### Finding the biaxial strain in the (100) plane that gives Ga3AlN4 (Cm) a chosen band gap

Our task is to find the biaxial strain in the (100) plane at which Ga3AlN4 (Cm) has a band gap of 2.265 eV, within 0.020 eV. Calculations with LDA, run in CP2K, will answer it. Only the settings 0, +1, +2 and +3 % are open to calculation, and no values in between can be tried.

At 0 %, the starting point, the result is 2.517 eV. An extreme setting was used first, and it produced a value above what we want. The search can only go one way from there. The next run, with +2 %, gives 2.269 eV. The search is finished, since this value is close enough to 2.265 eV. It took two runs.